Finding the share of Ni replaced by Co that gives FeNi6Pt (Fm-3m) a chosen maximum atomic spin moment

The question is which share of Ni replaced by Co brings the maximum atomic spin moment of FeNi6Pt (Fm-3m) to 2.97 μB within 0.01 μB. It is answered by runs with PBEsol in VASP 6.6.1. The available settings are limited to 0, 16.7, 50, 83.3 and 100 %.

The search starts at 100 %. The result is 2.72 μB. The first run used an end setting. Its result is too low. So the remaining candidates all lie on one side. The run at 83.3 % comes next. It yields 2.75 μB.

The result is still short of the target, though it moved the right way. The next run, at 16.7 %, gives 2.91 μB. The last step went the right way, but not far enough. The next run goes further, to 0 %. It gives 2.97 μB. This meets the target of 2.97 μB. The search took four runs.